The pressure at which HfN (rock salt) reaches a target phonon-limited resistivity at 300 K

The aim is to find the pressure at which the phonon-limited resistivity at 300 K of HfN (rock salt) reaches 15.4 μΩ cm, to within 0.1 μΩ cm. The phonon-limited resistivity at 300 K is calculated with r2SCAN in the unnamed code. Calculations are available only at the following settings: 0, 1.5, 3 and 4.5 GPa.

Starting at 0 GPa, the result is 15.8 μΩ cm.

The search proceeds to 3 GPa and obtains 15.0 μΩ cm. This follows from the first run, made at the edge of the range, having returned too high a value, which left only one side to explore.

Drawing a straight line through the last two results gives about 1.5 GPa for the target. The run is made at 1.5 GPa, the nearest available setting, and yields 15.4 μΩ cm.

As this falls within the tolerance, the search is complete.

The table below lists every run described above, in the order in which it was carried out.

```
pressure (GPa),resistivity from phonons at 300 K (μΩ cm)
0,15.8
3,15.0
1.5,15.4
```